This search identifies, among 13 crystals that contain aluminium, a crystal whose lattice thermal conductivity at 300 K equals 59.56 W/(m K) within 9.00 W/(m K), calculating one candidate at a time (r2SCAN, VASP 6.6.1). Earlier calculations give the Debye temperature of each candidate:

```
candidate   structure  elastic Debye temperature (K)
AlIn2Sb3         P3m1                         228.26
GaAlSb2           R3m                         278.82
AlN          P4_2/mnm                         878.35
AlGa2SbAs2       P3m1                         328.67
Al2O3            R-3c                        1050.48
AlP          wurtzite                         561.78
AlN          wurtzite                         967.71
Al2GaSbAs2       P3m1                         339.85
AlN         rock salt                        1243.52
InAlSb2           R3m                         242.98
AlN               R3m                         968.53
GaAlAs2           R3m                         372.51
AlIn2As3         P3m1                         285.88
```

For crystals that contain aluminium, earlier results link a higher Debye temperature mostly to a higher lattice thermal conductivity at 300 K. This guides the selection.

AlN (wurtzite) is tried first, with a lattice thermal conductivity at 300 K of 336.11 W/(m K). To lower the result, the next candidate has a lower Debye temperature: AlIn2Sb3 at 228.26 K, yielding 13.67 W/(m K). A straight line through the last two results puts the target at a Debye temperature of about 333.50 K. Of the remaining candidates, AlGa2SbAs2 (328.67 K) comes nearest and gives 26.26 W/(m K). Linear estimation suggests a Debye temperature of about 594.25 K. Among those left, AlP (561.78 K) is closest, with a result of 96.98 W/(m K). From a straight line through the last two points, the target lies at a Debye temperature near 438.43 K. We calculate GaAlAs2 (372.51 K) and obtain 42.95 W/(m K). The search ends without a match. The results so far and the guiding rule place the wanted Debye temperature between 372.51 K and 561.78 K, but no untried candidate falls in this interval. The closest result is that of GaAlAs2, at 42.95 W/(m K).